In this example we search among 17 crystals that contain tin. The goal is a minimum direct gap of 2.2 eV, within 0.1 eV. We run LDA calculations in VASP, one candidate after another. Before these calculations, the structures were relaxed. The method used for that step was PBEsol. Before starting, look at the mean atomic mass. The table gives it for all candidates.

| candidate | structure | mean atomic mass (u) |
|---|---|---|
| BaSnS3 | P6_3/mmc | 70 |
| CdSnF6 | R-3 | 43 |
| Cs2GeSnBr6 | P4/m | 94 |
| Sr2ZrSnO6 | I4/m | 48 |
| TiSn3O8 | Pmmm | 44 |
| TiSnPb2O6 | Pmm2 | 68 |
| PtSnS4 | Imma | 74 |
| BaSrZrSnO6 | Pmmm | 53 |
| HfSi2SnO8 | I-4m2 | 40 |
| GeSn6C5 | R3 | 70 |
| Si10Ge5Sn | P1 | 48 |
| Mg2Sn2SeS3 | Pm | 58 |
| SrTi2SnO6 | P4/mmm | 40 |
| Sr4TiSnO8 | C2/m | 46 |
| Ba2TiSnO6 | Pmm2 | 54 |
| Sr4SnPbO8 | C2/m | 57 |
| Hf3SnS8 | I-42m | 76 |

The mean atomic mass is a good guide here. For crystals that contain tin, earlier results show that a higher mean atomic mass mostly means a smaller minimum direct gap. We choose candidates with this in mind.

Let us begin with BaSrZrSnO6. Its minimum direct gap is 3.7 eV. This result is too high. So we pick a crystal with a higher mean atomic mass. We choose BaSnS3, whose mean atomic mass is 70 u. It gives 0.3 eV. A linear estimate from the last two results places the target near a mean atomic mass of 60 u. The closest remaining candidate is Mg2Sn2SeS3, at 58 u, giving 0.5 eV. This falls short of the target. Next we look for a lower mean atomic mass. We take Ba2TiSnO6, whose mean atomic mass is 54 u. It yields 2.5 eV. By a straight line through the last two points, the target lies near 55 u in mean atomic mass. Sr4SnPbO8 (57 u) is nearest and gives 2.2 eV. This crystal is the one we wanted. The search ends after five runs.